Screening films that contain gallium for a target ionisation energy

This search looks among 10 films that contain gallium for one with an ionisation energy of 6.8 eV, within 0.1 eV. Candidates are calculated one by one with HSE06 in VASP. Relaxation of the structures was done earlier, with PBEsol.

For each candidate, earlier calculations provide the band gap. These values are given in the table.

```json
[
  {"candidate": "GaInSbAs(11-20)", "crystal structure": "P3m1", "film": "6.5 Å", "band gap (eV)": 1.254},
  {"candidate": "Al2GaAs3(100)", "crystal structure": "I-4m2", "film": "4.0 Å", "band gap (eV)": 2.479},
  {"candidate": "GaP(110)", "crystal structure": "–", "film": "8 Å, P at the surface", "band gap (eV)": 1.888},
  {"candidate": "Ga4InP5(11-20)", "crystal structure": "R3m", "film": "5.9 Å", "band gap (eV)": 1.037},
  {"candidate": "Ga2InSb3(11-20)", "crystal structure": "P3m1", "film": "8.8 Å", "band gap (eV)": 1.192},
  {"candidate": "GaPO4(100)", "crystal structure": "I-4", "film": "7.4 Å", "band gap (eV)": 5.024},
  {"candidate": "Ga4InAs5(100)", "crystal structure": "I-4", "film": "13.7 Å", "band gap (eV)": 1.281},
  {"candidate": "GaCuTe2(110)", "crystal structure": "I-42d", "film": "4.2 Å", "band gap (eV)": 2.038},
  {"candidate": "Sc2GaInO6(10-10)", "crystal structure": "P-3m1", "film": "5.8 Å", "band gap (eV)": 2.844},
  {"candidate": "Ba3GaN3(0001)", "crystal structure": "–", "film": "8 Å, Ga at the surface", "band gap (eV)": 1.379}
]
```

We choose candidates using a trend in earlier results for films that contain gallium. In these, the ionisation energy is mostly higher when the band gap is larger.

GaCuTe2(110) is the first candidate. It gives 5.5 eV.

The result is below the target. The next choice is Al2GaAs3(100), with a larger band gap of 2.479 eV. It gives 6.0 eV.

The last two results, on a straight line, put the target near 3.185 eV in band gap. The nearest remaining candidate, Sc2GaInO6(10-10) (2.844 eV), gives 6.9 eV.

This crystal meets the target. The search took three runs.